On locating a prescribed band gap among crystals that contain lead

One of 15 crystals that contain lead with a band gap of 0.6 eV, within a tolerance of 0.1 eV, is sought. The candidates are calculated in turn with PBE, using VASP. The geometries had been obtained in advance by relaxation with LDA.

The table below lists the known mean atomic mass of each candidate.

```
candidate     structure  mean atomic mass (u)
W2Pb3O9            R-3c                 80.95
GePb3C2           I-4m2                119.71
CdPbSe2          P4/mmm                119.39
Mg3Pb5Te6Se2         Cm                127.03
SnPb2TeSe2       I4/mmm                136.44
Cd2Pb2Se3S       I4/mmm                113.52
LaNbPb2O6          Pmm2                 74.22
Pb2TeSe            R-3m                155.24
ScNbPb2O6          Pmm2                 64.83
MgZn3Pb2Se6        P31m                 92.39
Pb3TeSeS           P3m1                143.37
SrTiSnPbO6         Pmm2                 55.74
BaPb3              R-3m                189.73
SiSnPbO6             P2                 50.00
Sr2HfPbO6         Fm-3m                 65.69
```

Among crystals that contain lead, earlier results indicate that the band gap is mostly smaller where the mean atomic mass is higher. The candidates are selected with this in mind.

As the first candidate, Pb3TeSeS is taken. Its band gap comes out as 0.3 eV. To raise the result, a crystal with a lower mean atomic mass is required, and Mg3Pb5Te6Se2, with 127.03 u, is selected. It gives 0.6 eV. The result lies within the tolerance of the target, so this is the crystal that was looked for, and the search is concluded after two runs.